Calculations with PBEsol in VASP are used to find the biaxial strain in the (0001) plane that brings the minimum direct gap of TaNbAg2O6 (R3) to 1.95 eV, within 0.03 eV. Calculations can be done at -3, -1.5, 0, +1.5 and +3 % and at no other setting.

A first calculation at 0 % yields 1.72 eV. Too low as it stands, the result leaves the direction open, so a second run is made at +1.5 %, giving 1.87 eV. By a linear estimate from the last two runs, the target lies at about +2.3 %. The next run is at +3 %, the nearest available setting, and gives 1.96 eV. This is within the tolerance, and the search ends.